## On the biaxial strain in the (0001) plane required for a given mean nearest-neighbour distance of Mg3P2 (P-3m1)

For Mg3P2 (P-3m1), the biaxial strain in the (0001) plane is sought at which the mean nearest-neighbour distance comes to 2.5865 Å, within 0.0020 Å. Each run is a calculation with PET-OMat-S in UPET. The set of settings at which calculations were possible is limited to -1, -0.5, 0, +0.5 and +1 %.

The starting point is +0.5 %, for which the calculation returns 2.6033 Å. The value obtained so far is too high. Since stretching a crystal usually moves its atoms apart, the next run uses 0 %, which gives 2.5947 Å. A straight line through the preceding two runs meets the target at approximately -0.48 %. Since -0.5 % is the nearest setting available, the calculation is made there, giving 2.5861 Å. This value meets the target of 2.5865 Å within the tolerance, so no further runs are required.